Using VASP 6.6.1 with SCAN, we calculate the mean nearest-neighbour distance of one candidate at a time until one of the 13 crystals of three elements comes within 0.020 Å of 2.396 Å. We do know one thing in advance: the mean atomic mass of each candidate, listed below.

| candidate | mean atomic mass (u) |
|---|---|
| Ge5Sn2Pb3 (I-4m2) | 122.2 |
| Bi2SeO2 (I4/mmm) | 105.8 |
| GaInAs2 (Aem2) | 83.6 |
| AlFe2Si (Heusler) | 41.7 |
| Cd3Se2S (P3m1) | 87.9 |
| VWN2 (Pmm2) | 65.7 |
| Si6GeSn5 (Cm) | 69.6 |
| EuSnN2 (P3m1) | 74.7 |
| TaVC (P-3m1) | 81.3 |
| Sc3GaC (Pm-3m) | 43.3 |
| B5Sb2P3 (R3m) | 39.0 |
| ScGaN2 (P4/mmm) | 35.7 |
| Cu3AgPt2 (P3m1) | 114.8 |

The search is guided by a trend seen in earlier results for crystals of three elements, where a higher mean atomic mass mostly goes with a larger mean nearest-neighbour distance. The first candidate is Sc3GaC, and its mean nearest-neighbour distance comes out as 2.421 Å. Too high. We therefore choose B5Sb2P3, with a lower mean atomic mass of 39.0 u, and obtain 2.002 Å. We fell short, so next comes AlFe2Si, whose mean atomic mass of 41.7 u is higher. Its result is 2.397 Å. This result agrees with 2.396 Å within the tolerance, and the search ends with this crystal after three runs.